This section determines, by calculation with PBE in VASP 6.6.1, the share of Sc replaced by Al that gives YSc2N3 (Pmmm) a formation energy of -1.05 eV/atom to within 0.03 eV/atom. At settings other than 0, 25, 50, 75 and 100 %, no runs could be done.

Starting at 75 %, one obtains -1.12 eV/atom.

Being too low, the result calls for a change of setting whose direction is not yet known. The run at 100 % gives -1.04 eV/atom.

With this value the tolerance is met, and the search is complete.